### Which of the crystals of space group P4mm that contain oxygen reaches a given formation energy

Among 11 crystals of space group P4mm that contain oxygen, the search looks for one with a formation energy of -0.97 eV/atom (within 0.07 eV/atom). Each candidate is calculated separately with PBE in CP2K.

Below, the candidates are listed with their mean atomic mass, which did not need to be calculated for the search.

| candidate | mean atomic mass (u) |
|---|---|
| KLaTaBiO6 | 66.4 |
| NaZr2BiO6 | 51.0 |
| KYTaBiO6 | 61.4 |
| Ba2TiSnO6 | 53.7 |
| NaSc2NbO6 | 30.2 |
| SrCaTiRuO6 | 37.3 |
| InBiO2 | 88.9 |
| KScTaBiO6 | 57.0 |
| Ba2ZrTiO6 | 51.0 |
| WSO6 | 39.0 |
| Ti2Ge2TeO | 64.1 |

For crystals of space group P4mm that contain oxygen, the mean atomic mass and the formation energy have mostly risen together in earlier results. Those with a higher mean atomic mass tend to have a higher formation energy, and this guides the choice. Ba2TiSnO6 is calculated first, with a result of -2.58 eV/atom. That is below the target. The next candidate therefore has a higher mean atomic mass: InBiO2, at 88.9 u, which gives -1.00 eV/atom. This crystal fits the search, and no further candidates are needed.